## The pressure that brings SrO (rock salt) to a chosen band gap

The band gap of SrO (rock salt) should come to 5.23 eV, within 0.01 eV. The question is which pressure achieves this, and G0W0@LDA calculations in ABINIT 10.8.3 settle it. The geometries used here were relaxed in advance with PBEsol. Runs were possible at a fixed set of values, namely 0, 4, 8, 12 and 16 GPa.

The first run, at 0 GPa, gives 5.36 eV. Starting at one end of the range gave a value above the target. The search can now only go in one direction. It continues with 4 GPa. The result there is 5.35 eV. That was the right direction, just too short a step. So we push on to 8 GPa. The result is 5.33 eV. The value moved toward the target but did not reach it. The next run, at 16 GPa, goes further. It gives 5.24 eV. That counts as a match for 5.23 eV. The search stops after four runs.

Here are all the runs, in the order they were carried out.

<table>
<tr><th>pressure (GPa)</th><th>band gap (eV)</th></tr>
<tr><td>0</td><td>5.36</td></tr>
<tr><td>4</td><td>5.35</td></tr>
<tr><td>8</td><td>5.33</td></tr>
<tr><td>16</td><td>5.24</td></tr>
</table>